The strain normal to the plane of Ga2In6Te3Se5 (Pm) and the biaxial strain in the (001) plane needed to reach a given value

For Ga2In6Te3Se5 (Pm), we look for the biaxial strain in the (001) plane that brings the strain normal to the plane to −1.0 %, allowing a deviation of 0.1 %, and we do so by running MACE-MPA-0+D3(BJ) calculations in MACE 0.3.16. Here the choice is limited: a run can be performed at -2, -1, +1 and +2 %, and at no other setting.

At +1 %, the first calculation gives a value of −0.6 %.

We know that a crystal that is stretched in a plane usually gets thinner across it. With the current value too high, this points us toward +2 %, and the run there gives −1.2 %. No available setting meets the target of −1.0 %. It lies between the results for +1 % and +2 %, which are neighbours, but both miss the tolerance. Of these, +2 % comes closest with −1.2 %, and linear interpolation places the target at about +1.7 %.